Search over the biaxial strain in the (0001) plane for ZrCu2P2 (P-3m1), target density 6.295 g/cm³, tolerance 0.009 g/cm³. Method LDA, program SIESTA 5.4.2. Settings that can be run are limited to -0.8, 0, +0.8 and +1.6 %.

First run at +0.8 %: 6.240 g/cm³.

So far the value is too low. The next run uses -0.8 %, chosen because stretching a crystal usually lowers its density. It gives 6.362 g/cm³.

Straight-line estimate: +0.08 %. Next run at the nearest available setting, 0 %. Result 6.301 g/cm³.

The target was 6.295 g/cm³, and this result is within tolerance. Done.